**A target band gap among crystals that contain oxygen**

The search here runs through 8 crystals that contain oxygen, looking for a band gap of 3.11 eV within 0.09 eV. Each candidate is calculated in turn with revTPSS, using VASP 6.6.1. Earlier calculations already give the mean nearest-neighbour distance of each candidate, as the table shows.

```
candidate	structure	mean nearest-neighbour distance (Å)
Mg2GeO4	spinel	1.87
Li2ZrTeO6	R3	1.96
CsLiSO	P3m1	2.16
BaCaRu2O6	Amm2	2.11
Mg2SiO4	spinel	1.79
Sr2MgWO6	Fm-3m	2.12
Si3CO8	C2/m	1.66
ZrHfTi2O8	I-4	1.92
```

For crystals that contain oxygen, earlier calculations suggest that the band gap is mostly smaller when the mean nearest-neighbour distance is larger. The choice of candidates follows that trend.

The first candidate is Sr2MgWO6, and its band gap comes out as 2.77 eV. To bring the value up, a crystal with a smaller mean nearest-neighbour distance is chosen: BaCaRu2O6, at 2.11 Å. It gives 0.00 eV. That result for BaCaRu2O6 does not fit the rule of thumb, showing that more than mean nearest-neighbour distance is at play. More candidates remain to be tried. Since the value is below the target, Mg2SiO4 follows, its mean nearest-neighbour distance of 1.79 Å being smaller. It returns 4.99 eV. A linear estimate aims at a mean nearest-neighbour distance of about 1.91 Å, and ZrHfTi2O8, at 1.92 Å, is the nearest candidate remaining. It gives 3.14 eV. That matches the target of 3.11 eV, so this crystal is the one sought.